I looked for a crystal among 9 cadmium-doped crystals that contain oxygen with a change in volume per atom of 3.40 %, give or take 0.20 %. Each candidate was calculated in turn with MACE-MPA-0+D3(BJ) in MACE 0.3.16.

From earlier calculations I have the distance to the site's neighbours for every candidate:

| candidate | crystal structure | defect | mean distance to neighbours (Å) |
|---|---|---|---|
| InCuO2 | R-3m | Cd-doped, cell of 28 atoms | 2.322 |
| Sc2GaInO6 | R3 | Cd-doped, cell of 40 atoms | 2.273 |
| Pt2Bi2O7 | Fd-3m | Cd-doped, cell of 44 atoms | 2.446 |
| AlAgO2 | Pna2_1 | Cd-doped, cell of 32 atoms | 2.157 |
| Al2SiO5 | P-1 | Cd-doped, cell of 32 atoms | 2.177 |
| SrAl4O7 | C2/c | Cd-doped, cell of 48 atoms | 2.158 |
| ScGaBi2O6 | R3 | Cd-doped, cell of 40 atoms | 2.417 |
| AlGaIn2O6 | P-6m2 | Cd-doped, cell of 40 atoms | 2.157 |
| In2O3 | Ia-3 | Cd-doped, cell of 40 atoms | 2.314 |

For cadmium-doped crystals that contain oxygen, earlier results point to a pattern: a larger distance to the site's neighbours usually comes with a smaller change in volume per atom. That is what I went by here.

The search starts at Cd-doped InCuO2, whose change in volume per atom is 1.01 %. Since the result is below the target, I picked Cd-doped Al2SiO5, with a smaller distance to the site's neighbours of 2.177 Å. Its result is 5.63 %. By a straight line through the two latest results, the target lies near a distance to the site's neighbours of 2.247 Å. So next is Cd-doped Sc2GaInO6, at 2.273 Å: 2.87 %. After three runs, the search ends without a match. Going by the results so far and the rule I used to pick candidates, the crystal I am after should have a distance to the site's neighbours between 2.177 Å and 2.273 Å, but none of the untried candidates falls in that range. The closest I got was Cd-doped Sc2GaInO6, at 2.87 %.